**Which of the crystals of space group Cm that contain selenium has the longitudinal speed of sound I am after**

Using PBE in VASP, I compute the longitudinal speed of sound of one candidate after another among 9 crystals of space group Cm that contain selenium until one is at 3.4 km/s to within 0.1 km/s. From earlier calculations I already have the mean nearest-neighbour distance of each candidate:

| candidate | mean nearest-neighbour distance (Å) |
|---|---|
| Mg3ZnSe4 | 2.5399 |
| CsK3Se6 | 2.8191 |
| MgZn3Se4 | 2.4965 |
| SnPb2SeS2 | 2.8781 |
| Rb2K2Se3S3 | 2.6869 |
| Zn3CdSeS3 | 2.3942 |
| Zn6Se5S | 2.4411 |
| ZnCd3Te2Se2 | 2.6455 |
| Mg2Cd2TeSe3 | 2.6469 |

Among crystals of space group Cm that contain selenium, a larger mean nearest-neighbour distance has mostly gone with a lower longitudinal speed of sound in earlier results, so I let that guide the choice. First run: SnPb2SeS2, with a longitudinal speed of sound of 3.2 km/s. Below target. Next candidate: CsK3Se6, mean nearest-neighbour distance 2.8191 Å, which is smaller. It gives 2.5 km/s. With CsK3Se6 the result got further from the target, so the mean nearest-neighbour distance alone does not decide it. To bring the value up I chose ZnCd3Te2Se2, whose mean nearest-neighbour distance of 2.6455 Å is smaller. Its result is 3.4 km/s. That matches 3.4 km/s within tolerance, so I have my crystal.